## Biaxial strain in the (001) plane as a means to set the strain normal to the plane of MnAlCo2 (Heusler)

At which biaxial strain in the (001) plane does the strain normal to the plane of MnAlCo2 (Heusler) come to 1.60 %, within 0.20 %? This is answered with PET-OMat-S in UPET 0.3.1. Values can be obtained at -1.5, -0.75, +0.75 and +1.5 %, but not in between.

The first setting is +1.5 %. It gives −1.55 %. So far the value is too low. It is known that a crystal that is stretched in a plane usually gets thinner across it. The search therefore moves to +0.75 %, which gives −0.81 %. By a linear estimate from the last two runs, the target lies at about −1.69 %. The next run is at −1.5 %, the closest setting. It gives 1.68 %. That is within the tolerance, so no further run is needed.

The table below lists all runs in the order in which they were made.

| strain (%) | normal strain (%) |
|---|---|
| 1.5 | −1.55 |
| 0.75 | −0.81 |
| −1.5 | 1.68 |